The volume per atom of Ba2ZrPbO6 (I4/m) should come to 16.00 Å³, within 0.02 Å³. The biaxial strain in the (001) plane that achieves this is sought with MACE-MPA-0 in MACE. The available settings are -0.8, 0, +0.8 and +1.6 %, and nothing in between can be run.

A first calculation at 0 % returns 15.85 Å³.

Because stretching a crystal usually gives it more volume, a value that is too low calls for a move toward +0.8 %. There the result is 16.01 Å³. Here the search ends, since the result is within the tolerance.